# Search among crystals of space group I4/mmm for a given density

Goal: find one of 12 crystals of space group I4/mmm with a density of 9.9 g/cm³, within 0.3 g/cm³. Candidates are calculated one by one with PET-OMAD-S in UPET 0.3.1.

The table lists the mean atomic mass of each candidate. These values are already known.

| candidate | mean atomic mass (u) |
|---|---|
| LaAu2Si2 | 117.8 |
| ZrPd2Si2 | 72.0 |
| BaN2 | 55.1 |
| CaAl2 | 31.3 |
| HfTi2C3 | 51.7 |
| Sr2CaN2 | 48.7 |
| SiO2 | 20.0 |
| ZrPt2Si2 | 107.5 |
| CaPd2Si2 | 61.8 |
| ZrNi2Si2 | 53.0 |
| Al6Cu2Ru | 43.3 |
| Sr2HgH6 | 42.4 |

Among crystals of space group I4/mmm, a higher mean atomic mass mostly goes with a higher density. Earlier results show this, and the search uses it. The search begins with SiO2, which gives 1.9 g/cm³. This is too low. So a crystal with a higher mean atomic mass is next: ZrPt2Si2, with 107.5 u. It gives 11.4 g/cm³. Above the target, so we move to a lower mean atomic mass. ZrPd2Si2 has 72.0 u and gives 7.7 g/cm³. No crystal was found. The mean atomic mass of the wanted crystal is expected to lie between 72.0 u and 107.5 u, given the results and the rule that guided the search. None of the remaining candidates falls there. The nearest value came from ZrPt2Si2: 11.4 g/cm³. The search used three runs in total.